The pressure that gives Li2SiPb (P6_3/mmc) a chosen mean nearest-neighbour distance

For Li2SiPb (P6_3/mmc), the mean nearest-neighbour distance depends on pressure. The aim is a value of 2.76 Å, within 0.01 Å. The calculations are done with PBEsol in the unnamed plane-wave code. The settings at which a calculation may be performed are restricted to 0, 0.5, 1 and 2 GPa.

The first result is 2.80 Å. It comes from the run at 0 GPa.
So far the result was too high. It is known that pressure usually brings the atoms closer together. That pointed to 1 GPa as the next setting. The run gave 2.76 Å.
This result is within the tolerance. In total the search used two runs.